Calculations with PBEsol in VASP 6.6.1 are used, one candidate at a time, to find which of 13 crystals that contain oxygen has a refractive index of 1.86 to within 0.04. The table below lists the band gap of each candidate, taken from earlier calculations.

```
candidate	band gap (eV)
Hf3SnO8 (Immm)	2.66
MgTa2O6 (Amm2)	3.59
YTaO4 (I-4m2)	2.53
HfTiPb2O6 (Pmm2)	2.28
Y2SeO2 (I4/mmm)	2.12
Ca2MgO3 (P-3m1)	3.92
ZrPb2O4 (I4/mmm)	1.81
TiGeN2O (Cc)	2.58
Al3BiO6 (C2)	3.50
AlCu3Rh2O6 (C2/m)	0.93
ZrTiSnPbO6 (Imm2)	1.57
La2ScAlO6 (Cm)	3.10
MgWO4 (I4_1/amd)	4.36
```

The choice of the next candidate draws on earlier results for crystals that contain oxygen: there, a larger band gap mostly accompanies a lower refractive index.

The first candidate is ZrPb2O4, with a refractive index of 2.72. The result is too high, so the next candidate should have a larger band gap: MgTa2O6, at 3.59 eV, which gives 1.71. The last two results, joined by a straight line, point to a band gap of about 3.33 eV. With 3.50 eV, Al3BiO6 comes closest of the remaining candidates. Its result is 1.84. This crystal is therefore the one that was sought.